### Adjusting the biaxial strain in the (110) plane to set the volume per atom of Ag4Cl3F (P4/mmm)

We look for the biaxial strain in the (110) plane that brings the volume per atom of Ag4Cl3F (P4/mmm) to 18.756 Å³, with a tolerance of 0.020 Å³. The calculations use PBEsol as implemented in VASP. The calculations are limited to a fixed set of settings, namely -1, -0.5, 0, +0.5 and +1 %.

At 0 %, the starting point, the result is 18.839 Å³. So far the value is too high. Since stretching a crystal usually gives it more volume, the next run moves to the side that this points to, with -1 %, and gives 18.694 Å³. From a linear estimate based on the last two runs, the target lies at about -0.57 %. Running at -0.5 %, the nearest available setting, yields 18.765 Å³. This is close enough to the target of 18.756 Å³, within the tolerance, and the search ends after three runs.